Finding the strain along [11-20] under uniaxial stress that gives BN (wurtzite) the maximum zone-centre phonon frequency without LO shift we want

To find the strain along [11-20] under uniaxial stress at which the maximum zone-centre phonon frequency without LO shift of BN (wurtzite) comes to 1120.1 cm⁻¹ (within 0.8 cm⁻¹), I did a series of PBE calculations with Quantum ESPRESSO 7.5. Runs are possible at -2.4, -1.6, -0.8 and 0 % and at no setting in between.

I started at -2.4 %, which gave 1125.8 cm⁻¹. After the first result came back too high at an end of the range, the search could only go one way. -0.8 % was next in line and returned 1115.4 cm⁻¹. A straight line through the last two runs reaches the target at about -1.52 %. The nearest setting available is -1.6 %, which gave 1120.4 cm⁻¹. This lands close enough to the target of 1120.1 cm⁻¹, and the search ended after three runs.